Which of 12 crystals that contain boron has a density of 5.56 g/cm³, within 0.40 g/cm³? The candidates are calculated one by one with PET-OMat-S in UPET.

The following table gives the mean atomic mass of every candidate, which is known in advance.

| candidate | structure | mean atomic mass (u) |
|---|---|---|
| Hf3Ta3BC5 | Cm | 95.77 |
| Al3B2N5 | R3m | 17.26 |
| Cu2B2SeS3 | C2 | 40.48 |
| Al3B3SbP2N3 | P31m | 28.26 |
| Al3BP4 | Cm | 26.96 |
| ScB4As5 | R3m | 46.28 |
| Ni4BC | I422 | 42.93 |
| AlIn2BP4 | Cm | 48.92 |
| GaB2SbAs2 | I-4m2 | 60.49 |
| Hf3Nb3B4 | Amm2 | 85.74 |
| OsB2 | Pmmn | 70.62 |
| CoNi2B3 | C2/m | 34.79 |

Within crystals that contain boron, earlier results show a higher density mostly accompanying a higher mean atomic mass, which guides the selection.

For Cu2B2SeS3, the first candidate, the calculated density is 4.51 g/cm³.

This is too low, so a crystal with a higher mean atomic mass is taken next: AlIn2BP4, whose mean atomic mass is 48.92 u. It gives 3.91 g/cm³.

Contrary to expectation from the rule of thumb, the result for AlIn2BP4 moved away from the target. The mean atomic mass is thus only a partial guide, and the search goes on. Since the value is too low, a candidate with a higher mean atomic mass follows, namely GaB2SbAs2 with 60.49 u. The calculation gives 5.41 g/cm³.

This crystal is therefore the one sought, and the search ends.